The question is at which biaxial strain in the (001) plane the mean nearest-neighbour distance of Ni2Cu5 (C2/m) reaches 2.487 Å, within 0.003 Å. I answer it with EAM calculations in LAMMPS. The settings open to me are -3, -2, -1 and 0 %. Nothing in between can be run.

My first setting was 0 %, which gives 2.519 Å.

The value so far is too high. Since stretching a crystal usually moves its atoms apart, I moved to −2 %, which gave 2.487 Å.

The result is within tolerance of the target, so no further runs are needed. Total: two runs.